Runs with r2SCAN in VASP were carried out on PtBi2 (Pa-3) to find the share of Bi replaced by Sb that gives a density of 12.8 g/cm³, within 0.1 g/cm³. Only the settings 0, 12.5, 62.5, 87.5 and 100 % are available for the runs.

A first run was made at 100 %, giving 10.6 g/cm³.
Since the first run, at an extreme setting, gave a value that was too low, the settings on one side only are left. The next run is made with 87.5 %, giving 11.0 g/cm³.
Drawing a straight line through the last two results gives about 31 % for the target. At 12.5 %, the nearest setting available, 12.8 g/cm³ was found.
The result lies within the tolerance of the target, and no further runs are made. In total, three runs were required.